# Tuning the mean nearest-neighbour distance of BaNaVF6 (P312) by biaxial strain in the (0001) plane

Target: a mean nearest-neighbour distance of 2.057 Å for BaNaVF6 (P312), within 0.001 Å. Calculations with HSE06 in VASP 6.6.1 search over biaxial strain in the (0001) plane. The search is limited to runs at -1, -0.5, 0, +0.5 and +1 %.

A first calculation at 0 % yields 2.061 Å. The value so far is too high. Since stretching a crystal usually moves its atoms apart, the next run uses -1 %, which gives 2.057 Å. The result lies within tolerance, and the search is complete after two runs.